To find a crystal among 10 crystals of three elements with a volume per atom of 13.93 Å³, within 0.40 Å³, the candidates were calculated one by one with PBE, using VASP 6.6.1.

The search made use of the mean atomic mass, known for every candidate, as listed in the following table.

| candidate | mean atomic mass (u) |
|---|---|
| Cr4Ir7Sn6 (Im-3m) | 133.28 |
| MnCdS2 (P-3m1) | 57.87 |
| SrPd2As2 (P4/nmm) | 90.06 |
| Pt3As2Se2 (I2_13) | 127.58 |
| Tb2Mn12B7 (Pm) | 50.13 |
| Er3Mn4Al4 (Immm) | 75.41 |
| TlPt5Pb (P4/mmm) | 198.14 |
| Zr4CoAs (P4/mcc) | 83.13 |
| RbMgF3 (cubic perovskite) | 33.35 |
| Fe5CoB6 (Amm2) | 33.58 |

For crystals of three elements, a higher mean atomic mass had mostly coincided with a larger volume per atom in earlier results, so candidates were selected with this in mind.

First, TlPt5Pb was calculated, with a result of 18.93 Å³. The result was too high. A candidate with a lower mean atomic mass was therefore chosen, Cr4Ir7Sn6 at 133.28 u, and it gave 17.84 Å³. As the result lay above the target, Zr4CoAs was taken next for its lower mean atomic mass of 83.13 u, and it gave 19.35 Å³. The calculation for Zr4CoAs did not follow the rule of thumb and led away from the target, so the mean atomic mass was not the only factor. Further candidates were then tried. To bring the value down, the search moved to a lower mean atomic mass: RbMgF3, with 33.35 u, gave 14.01 Å³. It was thus the crystal the search had aimed at, and no further candidates were examined.